The pressure at which Si3Ge (P2_1/m) reaches a given lattice parameter c

Using r2SCAN in GPAW 26.7.0, we look for the pressure that gives Si3Ge (P2_1/m) a lattice parameter c of 6.694 Å, within 0.007 Å. Calculations are available only at the following settings: 0, 1.5, 3 and 4.5 GPa.

We begin at 0 GPa and obtain 6.709 Å.

The value so far is too high. Since pressure usually shortens the lattice parameters, the next setting lies on the side that corrects this, and it is 3 GPa. It gives 6.638 Å.

Since the target falls between the results at 0 GPa and 3 GPa, we choose 1.5 GPa, which lies between them, and obtain 6.672 Å.

The available settings do not allow the target of 6.694 Å to be met within the tolerance. The two neighbouring settings 0 GPa and 1.5 GPa bracket it, and 0 GPa comes nearer, with 6.709 Å. A straight line between their results meets the target at about 0.6 GPa.